At which share of Sc replaced by Al does the maximum zone-centre vibration frequency of ScN (rock salt) come to 546.4 cm⁻¹, within 9.0 cm⁻¹? This was answered with LDA calculations in CP2K 2026.2. Runs were possible only at 0, 25, 50, 75 and 100 %.

A first calculation at 75 % returned 729.8 cm⁻¹. Since the result was too high and the direction was not yet known, a run at 25 % was added. It returned 578.1 cm⁻¹. The value approached the target without reaching it, so 0 % was tried next. It returned 548.7 cm⁻¹. This was close enough to 546.4 cm⁻¹ to end the search. In total it took three runs.